Using UPET 0.3.1 with PET-OMAD-S, the search determines the strain along [100] under uniaxial stress at which the transverse strain of Ta3CN2 (C2/m) equals 0.140 %, within a tolerance of 0.030 %. Calculations are limited to a fixed set of settings, namely -1, -0.5, +0.5 and +1 %.

At +0.5 %, the starting point, the result is -0.133 %.

The latest result is too low. The next setting is taken from the side indicated by the fact that a crystal that is stretched in one direction usually shrinks across it, so the search proceeds to -0.5 %, where the value is 0.131 %.

With this, the target of 0.140 % is met within the tolerance, and no further runs are needed.